### Setting the density of FeSe2 (Pnnm) by biaxial strain in the (010) plane

Calculations with PBE in VASP 6.6.1 are used to locate the biaxial strain in the (010) plane at which the density of FeSe2 (Pnnm) equals 6.980 g/cm³ to within 0.020 g/cm³. Runs are available only at -1, 0, +1 and +2 %.

The first run, at 0 %, gives 7.101 g/cm³.

Because stretching a crystal usually lowers its density, a value that is too high calls for a move toward +2 %. That run gives 6.862 g/cm³.

A linear estimate from the last two runs puts the target near +1.0 %. The closest setting available is +1 %, and it yields 6.979 g/cm³.

The value falls inside the tolerance, and the search ends here.